**Formation energy among crystals of space group P4/mmm**

We look for a crystal with a formation energy of −1.450 eV/atom, allowing 0.100 eV/atom. There are 14 candidates, all crystals of space group P4/mmm. The calculations use r2SCAN in the unnamed plane-wave code, one candidate at a time. The candidates and their known mean atomic mass are listed here.

```
candidate	mean atomic mass (u)
SrSc2TiO6	32.14
TaIr	186.58
TaAu	188.96
AlInIr6	161.89
AlInPt6	164.04
TaRh	141.93
Al3RhRu2	64.33
Ba3ZnP2O	79.33
Al3Ni2Rh	50.21
Ba2TiRuO6	51.96
Al2SbAs	62.66
BaTi2PbS6	63.26
Pb2SeS	131.36
AlInAu6	165.45
```

Earlier results for crystals of space group P4/mmm show that a higher mean atomic mass mostly goes with a higher formation energy. We use this to choose.

Start with Pb2SeS. The result is −0.675 eV/atom.

Above the target. The next candidate, Ba3ZnP2O, has a lower mean atomic mass of 79.33 u. It gives −1.425 eV/atom.

This crystal matches the target. The search ends.